**Ba2TiSnO6 (P4/mmm): band gap against strain along [110] under uniaxial stress**

Which strain along [110] under uniaxial stress brings the band gap of Ba2TiSnO6 (P4/mmm) to 3.115 eV? We accept results within 0.005 eV. Each run is done with VASP 6.6.1 at the HSE06 level. The geometries come from an earlier relaxation with r2SCAN. Only the settings 0, +1.5, +3 and +4.5 % are available for runs.

At 0 %, the first calculation gives 3.220 eV. The opening run used one end of the settings. Its value is above what we want. Only the settings on one side can help now. With +1.5 %, the result is 3.196 eV.

The direction was right, but the step was too small. The next run is at +3 %, and it gives 3.160 eV. A straight line through the last two runs reaches the target at about +4.9 %. The nearest available setting is +4.5 %, which gives 3.112 eV. That is within the tolerance of the target. The search ends here.